## Search among films with (10-10) faces by electron affinity

Among 12 films with (10-10) faces, a crystal with an electron affinity of 2.3 eV within 0.1 eV is sought. The electron affinity is calculated for one candidate at a time, with PBE in the unnamed plane-wave code.

Earlier calculations give the band gap of every candidate, as listed in the following table.

| candidate | crystal structure | film | band gap (eV) |
|---|---|---|---|
| Ga6Sb3AsP2(10-10) | P31m | 18.7 Å | 0.2 |
| ZnS(10-10) | P6_3mc | 10.0 Å | 1.9 |
| Ge(10-10) | R-3 | 3.6 Å, H-capped | 2.1 |
| CdTe(10-10) | wurtzite | 16.1 Å | 1.1 |
| SiC(10-10) | P6_3mc | 8.0 Å, H-capped | 2.8 |
| Zn3Cd3TeSe3S2(10-10) | P31m | 18.9 Å | 1.3 |
| AlN(10-10) | wurtzite | 5.4 Å | 2.5 |
| AlAs(10-10) | wurtzite | 17.4 Å | 1.6 |
| CaLiAs(10-10) | P-62m | 18.6 Å | 0.9 |
| GaAs(10-10) | wurtzite | 17.5 Å | 0.6 |
| MgZn3CdCuO6(10-10) | – | 10 Å, Cu at the surface | 0.4 |
| Cs2BrCl(10-10) | R-3m | 4.4 Å | 3.3 |

Among films with (10-10) faces, a larger band gap has mostly gone with a smaller electron affinity in earlier results. The choice of candidate is guided by this. The first candidate is Ge(10-10), with a calculated electron affinity of 3.2 eV. With the result too high, Cs2BrCl(10-10) is calculated next, as its band gap of 3.3 eV is larger. The value obtained is 1.8 eV. By linear estimate, the target corresponds to a band gap of about 2.9 eV. The next candidate is therefore SiC(10-10), whose band gap is 2.8 eV. It gives 2.3 eV. This crystal is therefore the one sought, and the search ends after three runs.